# Using biaxial strain in the (100) plane to steer Ba2Zn3As2O2 (I4/mmm) toward a chosen volume per atom

Target: a volume per atom of 18.927 Å³ for Ba2Zn3As2O2 (I4/mmm), with a tolerance of 0.080 Å³. The setting to vary is the biaxial strain in the (100) plane, and the calculations use PET-MAD-S 1.6 in UPET. The settings available for the runs are -3, -1.5, 0, +1.5 and +3 %, and no others.

At 0 %, the first result is 19.170 Å³. So far the result is too high. We know that stretching a crystal usually gives it more volume, so the next run uses -1.5 %. It gives 18.795 Å³. No setting meets the tolerance. The target 18.927 Å³ falls between -1.5 % and 0 %, two neighbouring settings, and the closer of the two is -1.5 % at 18.795 Å³. Interpolating linearly between them gives about -1.0 %.